At which pressure does the phonon-limited hole mobility at 300 K of AlAs (zinc blende) come to 202.61 cm²/(V s)? The tolerance is 0.60 cm²/(V s). To answer this, I ran PBEsol calculations in Quantum ESPRESSO. For the mobility, the bands were fitted to HSE06 in VASP, and the electron–phonon couplings come from a GGA in Quantum ESPRESSO. Results can be computed for 0, 2, 4 and 6 GPa, but not for any other setting.

The first calculation is at 0 GPa. The result is 188.36 cm²/(V s).

The first result, taken at the outermost setting, was under the target. The search can only move one way from there, so 2 GPa followed, giving 199.53 cm²/(V s).

The last step went the right way but not far enough. The next run is therefore at 6 GPa, further on. It gives 202.97 cm²/(V s).

This result is within the tolerance of the target. The search ends here.

Interpolation between the runs suggests that 202.61 cm²/(V s) is reached exactly at about 5.58 GPa.

Here are all the runs in the order they were carried out.

| pressure (GPa) | hole mobility at 300 K (cm²/(V s)) |
|---|---|
| 0 | 188.36 |
| 2 | 199.53 |
| 6 | 202.97 |